**Strain along [11-20] under uniaxial stress and the volume per atom of Sc4Mn7Al (P-3m1)**

The task is to find the strain along [11-20] under uniaxial stress that brings the volume per atom of Sc4Mn7Al (P-3m1) to 13.74 Å³. A deviation of up to 0.01 Å³ is accepted. We use PET-OMAD-S in UPET 0.3.1. The calculations can be done at -3, -2, -1 and 0 % only.

At −2 %, the first run yields 13.70 Å³. The value so far is too low. It is known that stretching a crystal usually gives it more volume. The next run therefore used 0 % and gave 13.79 Å³.

Drawing a straight line through the last two results gives about −1.1 %. The run at −1 %, the nearest setting, yields 13.75 Å³. This is within the tolerance, and the search ends.

The table below lists all runs in the order they were made.

| strain (%) | volume per atom (Å³) |
|---|---|
| −2 | 13.70 |
| 0 | 13.79 |
| −1 | 13.75 |